Solving for biaxial strain in the (100) plane: the density of Ba3ZrTi2O9 (P4/mmm)

The task: find the biaxial strain in the (100) plane at which Ba3ZrTi2O9 (P4/mmm) has a density of 6.099 g/cm³, to within 0.030 g/cm³. We compute with PBEsol in the unnamed plane-wave code. Only -3, -1.5, 0, +1.5 and +3 % are available as settings for the runs.

A first run at 0 % returns 6.207 g/cm³. The current result is too high. We use the fact that stretching a crystal usually lowers its density and choose +3 % as the next setting. This run gives 5.950 g/cm³.

The last two runs, joined by a straight line, reach the target near +1.3 %. The run at +1.5 %, the nearest setting, returns 6.078 g/cm³. That is close enough to the target 6.099 g/cm³, and the search ends. It takes three runs in total.